Which of 10 crystals that contain lanthanum has a band gap of 3.665 eV, within 0.100 eV? The band gap is calculated with mBJ in VASP 6.6.1 for one candidate at a time. All crystal structures come from a prior relaxation with PBE. The table lists the mean atomic mass of each candidate, known beforehand.

```
candidate  structure  mean atomic mass (u)
KLaHf2O6        Amm2                    63
La2SnPbO6        R-3                    70
LaYTa2O8          P2                    60
KLaZr2O6        Amm2                    46
La2ScAlO6     P4/mmm                    45
La2PN         P4/mmm                    81
KLaTi2O6        Amm2                    37
NaLaPb2O6      I-42m                    67
La4P3N         Pm-3m                    83
LaMgScO4        I4mm                    39
```

Earlier results for crystals that contain lanthanum show that those with a higher mean atomic mass mostly have a smaller band gap. This guides the choice of candidates.

1. Candidate 1, La4P3N: band gap 0.300 eV.
2. The value is too low. KLaZr2O6, with a lower mean atomic mass of 46 u, comes next and gives 3.735 eV.

With a target of 3.665 eV, this crystal meets the criterion, and no further crystals are needed.